Which of 10 crystals that contain bromine has a formation energy of −1.905 eV/atom, within 0.050 eV/atom? The formation energy is calculated for one candidate at a time, with PBEsol in VASP 6.6.1.

For each candidate, the volume per atom had already been calculated. These values are collected in the table below.

```
candidate             volume per atom (Å³)
Zn6As2PBr3 (P1)                     21.862
NiAgPBr (R3m)                       17.747
ZnSnBr6 (R-3)                       27.308
Cu3AgBr4 (Pm-3m)                    19.607
MgAgHBr2 (Pmmm)                     19.494
In2Ni3PBr (R3m)                     16.337
Rb2InAgBr3Cl3 (Fmm2)                29.634
NaBrO3 (P2_13)                      14.855
K2BrCl (Cm)                         32.781
Rb2SnBr6 (Fm-3m)                    33.341
```

A trend known from earlier results for crystals that contain bromine was used: a larger volume per atom mostly goes with a lower formation energy. ZnSnBr6 is calculated first. A formation energy of −0.783 eV/atom is obtained. The last value lies above the target. Moving to a larger volume per atom, K2BrCl (32.781 Å³) is calculated, and −1.913 eV/atom is obtained. The target of −1.905 eV/atom is matched within the tolerance by this crystal, and the search was closed after two runs.